**Finding a crystal with a given density among crystals that contain gallium**

Exercise: which of 12 crystals that contain gallium has a density of 5.23 g/cm³, within 0.20 g/cm³? The density is calculated with PBE in GPAW, one candidate at a time.

We start from the mean atomic mass, which is known for all candidates:

| candidate | structure | mean atomic mass (u) |
|---|---|---|
| GaIr2Sb | P-6m2 | 143.98 |
| AlGa3In2Sb6 | Cm | 99.70 |
| GaAs | NiAs type | 72.32 |
| Ga3AlN4 | P3m1 | 36.52 |
| Al5GaAs6 | Cm | 54.51 |
| AlGa2Fe9 | I4/mmm | 55.75 |
| Al2Ga2InSb2As3 | Cm | 77.65 |
| Ga2NiTe4 | P-42m | 101.22 |
| AlGaIn2S6 | R3 | 51.87 |
| AlGaSbAs | Pc | 73.35 |
| Ga3AsP2 | Cmc2_1 | 57.67 |
| KGaF4 | I4/mcm | 30.80 |

Earlier results for crystals that contain gallium show that those with a higher mean atomic mass mostly have a higher density. We use this to choose the next candidate. Start with Al5GaAs6. Its density is 3.83 g/cm³. The result lies below the target. So we turn to AlGaSbAs, which has a higher mean atomic mass of 73.35 u. Its value is 4.55 g/cm³. Draw a straight line through the last two points. It meets the target near a mean atomic mass of 91.14 u. The closest remaining candidate is AlGa3In2Sb6 (99.70 u). The result is 5.18 g/cm³. This crystal meets the target of 5.23 g/cm³. We stop after three runs.